## Searching crystals of space group P2_1/m that contain silicon for a wanted density

To find which of 8 crystals of space group P2_1/m that contain silicon comes within 0.20 g/cm³ of a density of 7.86 g/cm³, I ran SevenNet-0 in SevenNet 0.13.0 for one candidate at a time. The candidates and their known mean atomic masses are as follows.

```
candidate   mean atomic mass (u)
Si2GeP4                    36.10
PdPtSiGe                  100.55
K2SiSnCO7                  29.08
Li2SiSnCO7                 23.72
TiNbSi4                    42.19
Na2SiSnCO7                 26.40
Ni4Si3Ge                   48.96
NiPdSiGe                   66.46
```

Earlier results for crystals of space group P2_1/m that contain silicon point to a rule that holds for most of them: a higher mean atomic mass goes with a higher density. The candidates were picked on that basis. The first candidate is Li2SiSnCO7, with a density of 3.20 g/cm³. That is too low, so the next candidate has a higher mean atomic mass: NiPdSiGe, at 66.46 u. It gives 7.63 g/cm³. The result is below the target, so I took PdPtSiGe, with a higher mean atomic mass of 100.55 u. It gives 10.41 g/cm³. No crystal was found. Given the results so far and the rule that set the order of the search, the window for the mean atomic mass is 66.46 u to 100.55 u. None of the remaining candidates lies in that window. The closest result: NiPdSiGe, with 7.63 g/cm³.